Which of the crystals that contain tin meets the estimated Vickers hardness requirement

The task is to find which of 11 crystals that contain tin has an estimated Vickers hardness of 19 GPa, within 1 GPa. We calculate the estimated Vickers hardness one candidate at a time with PBEsol in the unnamed plane-wave code.

Earlier calculations give the bulk modulus of each candidate, as listed below.

```
candidate    structure  bulk modulus (GPa)
Si4Sn             C2/m                79.1
Si2Ge2SnC         P3m1                89.6
GeSn       zinc blende                52.3
Si5Ge7Sn2         Imm2                70.1
Ge2SnN4            R3m               205.5
Si2GeSn           Fmm2                64.2
GeSn2N4         P2_1/m               136.1
Si5Ge6Sn            C2                75.2
Si5GeSn2          Cmm2                72.8
Si9GeSn2          P31m                78.4
Ge2SnN4             Cc               137.5
```

For crystals that contain tin, earlier results link a higher bulk modulus to a higher estimated Vickers hardness in most cases, and the search follows this trend.

We start with GeSn, which gives 5 GPa. Below target. Next comes Ge2SnN4 (R3m), with a higher bulk modulus (205.5 GPa), and the result is 19 GPa. The result lies within the tolerance, so this is the crystal we look for, found after two runs.